### Adjustment of biaxial strain in the (001) plane to meet an in-plane stress specification for GaAl3N4 (Cm)

To find the biaxial strain in the (001) plane that brings the in-plane stress of GaAl3N4 (Cm) to -4.1 GPa (within 0.4 GPa), a series of PBE+D3 calculations was run in CP2K. Runs are available only at -1, -0.5, +0.5 and +1 %.

A first calculation at -0.5 % returns -2.0 GPa.

At this stage the value is too high. Given that more stretching needs more tensile stress, -1 % is the setting to try. It returns -4.0 GPa.

That is within tolerance of the target, so the search stops here.